A volume per atom of 11.331 Å³, within 0.005 Å³, is targeted for CoCu (C2/m) by varying the strain along [100] under uniaxial stress. All runs were made in UPET with PET-OMat-S. Only a fixed set of settings can be used for the runs, namely -1.6, -0.8, 0, +0.8 and +1.6 %.

At 0 %, a value of 11.355 Å³ is obtained.

The value so far is too high. Since stretching a crystal usually gives it more volume, the next run uses -1.6 %, which gives 11.314 Å³.

A linear estimate from the last two runs puts the target at about -0.94 %. The closest setting available, -0.8 %, was used and gives 11.331 Å³.

The target is reached at -0.8 %, where 11.331 Å³ is obtained. This took three runs.